# Effect of pressure on the density of TaNbCN (P3m1)

The search determines the pressure at which the density of TaNbCN (P3m1) reaches 11.71 g/cm³ to within 0.02 g/cm³, using PBEsol calculations in GPAW 26.7.0. Results are available solely for 0, 2.5, 5 and 7.5 GPa.

The search starts at 7.5 GPa, with 11.93 g/cm³. It is known that pressure raises the density. As the value obtained so far is too high, 5 GPa is chosen next and yields 11.85 g/cm³. A linear estimate places the target at about 0.6 GPa. The run at the nearest setting, 0 GPa, yields 11.68 g/cm³. The runs at 0 GPa and 5 GPa enclose the target, and 2.5 GPa, lying between them, gives 11.76 g/cm³. Neither 0 GPa nor 2.5 GPa, adjacent among the available settings, gives a result within the tolerance of the target value, although the target of 11.71 g/cm³ lies between them. The best available is 0 GPa, at 11.68 g/cm³. The straight line joining the two results meets the target at about 0.9 GPa.